The objective is to find, among 12 crystals that contain arsenic, a crystal whose Debye temperature is 192.0 K within 10.0 K. Each candidate is calculated separately with MACE-MPA-0 in MACE. For all candidates, the mean atomic mass is available in advance, as given in the following table.

```
candidate,mean atomic mass (u)
K2Ca2BiAs (P4mm),73.71
Ga5Sb2AsN2 (C2),69.51
Al6As3P2N (P3m1),38.55
In3AsPN (Cm),77.39
AlIn2As2P (Cm),72.91
MgAs2O6 (Cmmm),30.02
Ga4In4As5P3 (P3m1),75.36
Lu2TaAsO8 (Cm),61.15
ZnBePb2As4 (I-42m),98.56
Ga2In5As7 (R3m),88.43
CsRbAl2As2O7 (Imm2),41.09
Ga3InSb3As (Amm2),95.52
```

Within crystals that contain arsenic, earlier results show a lower Debye temperature for most of those with a higher mean atomic mass. This serves as a guide in choosing among the candidates.

A first calculation, for Ga3InSb3As, gives 218.0 K.

Since the result exceeds the target, the next candidate should have a higher mean atomic mass. This is ZnBePb2As4 (98.56 u), which gives 198.6 K.

The search is therefore complete, with this crystal as the result after two runs.